# Looking through crystals that contain oxygen for a set value of band gap

Using PBE in CP2K 2026.2, we go through 8 crystals that contain oxygen one at a time, looking for a band gap of 1.202 eV within 0.100 eV.

For reference, these are the formation energies of the candidates from earlier calculations.

| candidate | formation energy (eV/atom) |
|---|---|
| MgP2O6 (P4_2/mnm) | -1.78 |
| Li6WO6 (R-3) | -2.12 |
| KNaBi2O6 (R3) | -1.11 |
| Rh2O3 (R-3c) | -0.65 |
| SiGe2PbO8 (Pmmm) | -1.35 |
| Ca8ZnSnO10 (R-3m) | -2.55 |
| Li2O3 (C2/m) | -0.93 |
| LaScAl2O6 (P2_1/c) | -3.04 |

Among crystals that contain oxygen, a higher formation energy mostly goes with a smaller band gap, according to earlier results. That helps us pick the next candidate.

First up is Rh2O3, with a band gap of 0.546 eV. That is too low, so next we take a crystal with a lower formation energy: KNaBi2O6, whose formation energy is -1.11 eV/atom. It gives 1.148 eV. This crystal meets the target, and we stop after two runs.